Goal: a defect formation energy of 5.3 eV, within 0.2 eV, among 14 titanium vacancies. Candidates are calculated singly with PBEsol in GPAW. Before the search, the outward shift of the neighbours of each candidate is known from previous calculations, as listed below.

```
candidate,crystal structure,defect,mean outward shift of neighbours (Å)
HfTi3Ge4,Pmmm,"Ti vacancy (next to 8 Ge and 4 Ti), cell of 31 atoms",-0.043
Li5TiP3,C2/c,"Ti vacancy, cell of 35 atoms",0.413
TiCoNiSi6,P3m1,"Ti vacancy, cell of 35 atoms",-0.058
Ti2GaAs3,P-6m2,"Ti vacancy, cell of 23 atoms",-0.183
Ti3NbSi2C2,Pmm2,"Ti vacancy (site 1 of 3), cell of 31 atoms",0.188
TiSiGe,Fdd2,"Ti vacancy, cell of 35 atoms",-0.041
Ti4Si3Ge,P2/m,"Ti vacancy (site 2 of 2), cell of 31 atoms",-0.055
ScTiH4,R-3m,"Ti vacancy, cell of 23 atoms",0.063
ZrHfTiN3,P3m1,"Ti vacancy, cell of 23 atoms",0.091
HfTi3O8,Cmmm,"Ti vacancy (site 1 of 2), cell of 23 atoms",0.186
TiAl3,I4/mmm,"Ti vacancy, cell of 35 atoms",-0.023
TiTaNbC3,I4mm,"Ti vacancy, cell of 29 atoms",0.059
ZrTiGe2,Pmma,"Ti vacancy, cell of 31 atoms",-0.085
TiAl2Cu,P4/mmm,"Ti vacancy, cell of 31 atoms",-0.025
```

For titanium vacancies, earlier results link outward shift of the neighbours and defect formation energy: where the outward shift of the neighbours is larger, the defect formation energy is mostly higher. This trend guides the choice.

The calculation for the Ti vacancy in TiAl3, the first candidate, gives 0.9 eV.

The result is too low. With a larger outward shift of the neighbours of 0.186 Å, the Ti vacancy in HfTi3O8 is next and gives 15.4 eV.

A straight line through the last two points reaches the target at an outward shift of the neighbours near 0.040 Å. Closest among the rest is the Ti vacancy in TiTaNbC3, with 0.059 Å, giving 6.3 eV.

Outcome of the search: no crystal found. The guiding rule, applied to the data collected, narrows the outward shift of the neighbours of the wanted crystal to the range from -0.023 Å to 0.059 Å. No candidate left untried has an outward shift of the neighbours inside it. Closest so far: the Ti vacancy in TiTaNbC3, at 6.3 eV.